Finding the share of P replaced by Br at which the maximum gap near the Fermi level of ZnSnP2 (I-42d) is 0.58 eV, within 0.02 eV, took several HSE06 calculations in the unnamed plane-wave code, which I describe below. The settings open to us are 0, 5, 12.5 and 25 %, and no other values can be run.

At 0 %, the first calculation came out at 1.68 eV. With the first run at the very end of the range and its value too high, there was just one direction left to go. 5 % came next and gave 1.03 eV.

Going on in the same direction, to 25 %, seemed the natural next step, since the last one had not gone far enough. The result there was 0.59 eV. Since this lies within the tolerance, the search was complete after three runs.